Searching crystals of space group Fddd for a given formation energy

The question here is which of 14 crystals of space group Fddd has a formation energy of -1.64 eV/atom, within 0.10 eV/atom. We calculate the formation energy one candidate at a time with PBE+U in VASP. We start from what earlier calculations tell us about the volume per atom of each candidate:

| candidate | volume per atom (Å³) |
|---|---|
| BaMn2As2O10 | 13.4 |
| CaCr2P2O10 | 11.2 |
| SrCr2P2O10 | 11.6 |
| Li4Mn2O5 | 10.1 |
| Cr2Ag4O5 | 13.8 |
| Ni2Cu2O3 | 12.7 |
| Na2CrO3 | 10.9 |
| Mn2CO4 | 10.1 |
| GdOs2B2 | 14.9 |
| Na3Mn2BiO6 | 12.6 |
| EuAu2B2 | 17.0 |
| GdRe2B2 | 15.2 |
| EuIr2B2 | 15.4 |
| BaCr2P2O10 | 12.1 |

To choose the next candidate, we lean on earlier results for crystals of space group Fddd, which show that those with a larger volume per atom mostly have a higher formation energy. Our first choice is GdOs2B2, and we get -0.43 eV/atom. The result exceeds the target. The next choice, CaCr2P2O10, has a smaller volume per atom of 11.2 Å³ and gives -2.61 eV/atom. A straight line through the two latest results crosses the target at a volume per atom of about 12.8 Å³. So we pick Ni2Cu2O3, with 12.7 Å³, and get -0.82 eV/atom. From the last two results, a straight line says we need a volume per atom of roughly 12.0 Å³. Among the remaining crystals, BaCr2P2O10 is nearest with 12.1 Å³. Its result is -2.58 eV/atom. As the result falls short of the target, Na3Mn2BiO6, with a larger volume per atom of 12.6 Å³, is calculated next and gives -1.84 eV/atom. After five runs, the picture is this. Based on our results and the rule behind the search, the wanted crystal should have a volume per atom between 12.6 Å³ and 12.7 Å³. When we check the untried candidates, not one of them has a volume per atom in that interval. So we close the search without finding it. For reference, the closest value we saw was Na3Mn2BiO6's, -1.84 eV/atom.